**Adjusting the thickness of a film with (11-20) faces to set the surface energy of CoAg (WC type)**

For CoAg (WC type), we search for the thickness of a film with (11-20) faces that brings the surface energy to 1.01 J/m² within 0.02 J/m². Each run is a PET-OMat-S calculation in UPET 0.3.1. The choice is limited to 4, 5.3, 6.7 and 8 Å. Runs at other settings are not possible.

The first run, at 6.7 Å, gives 0.95 J/m². This is too low, and one run does not tell us which way to go, so a second run is made at 8 Å. It gives 0.85 J/m². The last step went the wrong way, so we try 4 Å, on the other side. It gives 1.16 J/m². With the target between the values at 4 Å and 6.7 Å, we choose 5.3 Å next and obtain 1.00 J/m². The result lies within the tolerance, which completes the search after four runs.